The effective hole mass of crystals of four elements and the search for a wanted value

Which of 13 crystals of four elements has an effective hole mass of 0.468 mₑ, within 0.100 mₑ? Calculations with PBE in VASP answer this, one candidate at a time.

For each of the candidates, the minimum direct gap has been determined in previous calculations. The values are as follows.

| candidate | structure | minimum direct gap (eV) |
|---|---|---|
| Y6AlGaN8 | C2/m | 0.856 |
| ZrSiPb2O6 | Amm2 | 2.386 |
| LaSc2BiO6 | R32 | 1.873 |
| Ba2SrTi3O9 | P3m1 | 2.620 |
| BeCd2HgTe4 | Pm | 0.563 |
| Sc2Sn2Te4Se | Cm | 0.928 |
| TiAl2PbO6 | R32 | 1.241 |
| BaCaCl2F2 | R-3m | 3.225 |
| MoGeH2O6 | R-3 | 1.754 |
| Ba4CaZr5O15 | Cmmm | 3.324 |
| GaAuGeSe4 | I-4 | 0.557 |
| MgZnCd2Se4 | Pm | 0.998 |
| MgZn2CdSe4 | P-42m | 1.230 |

For crystals of four elements, earlier results suggest a simple guide: a larger minimum direct gap usually comes with a larger effective hole mass. The choice of candidates follows this rule.

1. For the first candidate, BaCaCl2F2, the effective hole mass is found to be 4.445 mₑ.
2. Since the result exceeds the target, we turn to a smaller minimum direct gap and take GaAuGeSe4, with 0.557 eV, which gives 0.189 mₑ.
3. A linear estimate through the last two points gives a minimum direct gap of about 0.732 eV for the target. The remaining candidate closest to this is Y6AlGaN8, with 0.856 eV, and the calculation gives 0.461 mₑ.

The value lies within the tolerance, so this is the crystal the search was meant to find.